Calculations with PET-OMAD-S in UPET, one candidate at a time, are to find which of 12 crystals of space group Cm has a bulk modulus of 59.7 GPa within 5.0 GPa. Earlier calculations supply the mean nearest-neighbour distance of the candidates, which the table below collects.

```
candidate     mean nearest-neighbour distance (Å)
AlInS3                                     2.3769
WSiC2                                      1.9174
ZnCd3TeSe2S                                2.4926
In2Sb2Te5Se                                2.9028
Al2GaInS6                                  2.3109
Al5Ga3As4P4                                2.3651
Al5AsP4                                    2.3753
ZnHg3Te2S2                                 2.5250
Mg2ZnCdSeS3                                2.4055
ZnCd2Hg2S5                                 2.4467
GaIn4As5                                   2.5653
Y2ScAl8InN12                               1.9375
```

In crystals of space group Cm, as earlier results show, the bulk modulus mostly falls as the mean nearest-neighbour distance rises, being lower where the mean nearest-neighbour distance is larger, and the choice follows this.

1. Starting with Al5Ga3As4P4, the result is 66.4 GPa.
2. Since the result lies above the target, the next candidate should have a larger mean nearest-neighbour distance. The choice is Mg2ZnCdSeS3 (2.4055 Å), giving 58.5 GPa.

This crystal is therefore the one sought, found after two runs.